**Locating a specified band gap among crystals that contain aluminium**

The search covers 9 crystals that contain aluminium. Target: a band gap of 3.965 eV, tolerance 0.100 eV. Each candidate is calculated separately with PBE in VASP 6.6.1. Candidate formation energies from earlier calculations are tabulated below.

```
candidate           formation energy (eV/atom)
AlN (wurtzite)                         -1.4130
ScAl2Ga3N6 (P3m1)                      -0.9344
AlCuSi2N4 (I-4)                        -0.9072
MnAlGa2 (Heusler)                       0.1465
AlAg (Cmmm)                             0.0034
Al5CoNi4 (P4/m)                        -0.6456
Al5SbAs2P2 (I-4m2)                     -0.4438
Al4InAs2P3 (Cm)                        -0.4947
LaZn2AlAs (P4/nmm)                     -0.4643
```

Among crystals that contain aluminium, formation energy and band gap mostly move in opposite directions in earlier results: a higher formation energy goes with a smaller band gap. The search uses this.

The search starts with AlAg, which gives 0.000 eV. To raise the value, a crystal with a lower formation energy is taken: ScAl2Ga3N6, at -0.9344 eV/atom. Its result is 2.429 eV. The last value is too low. Moving to a lower formation energy, the next candidate is AlN, with -1.4130 eV/atom. It gives 4.026 eV. This crystal satisfies the requirement, so no further candidates are checked. Total: three runs.